On the share of Ti replaced by Zr required for a given lattice parameter a of Hf4Ti3IrSi8 (Pm)

At what share of Ti replaced by Zr does the lattice parameter a of Hf4Ti3IrSi8 (Pm) reach 6.63 Å, to within 0.01 Å? This question is addressed here by calculations with PET-OMat-S in UPET 0.3.1. The set of settings at which calculations were possible is limited to 0, 33.3, 66.7 and 100 %.

A first run is made at 100 %, giving 6.85 Å. A value that is too high at an extreme setting leaves only one direction open. Accordingly, 66.7 % was examined next, and it gave 6.80 Å. Since the last step fell short, the next run proceeds further in the same direction, to 0 %. It gives 6.63 Å. With this result inside the tolerance, the search is complete after three runs.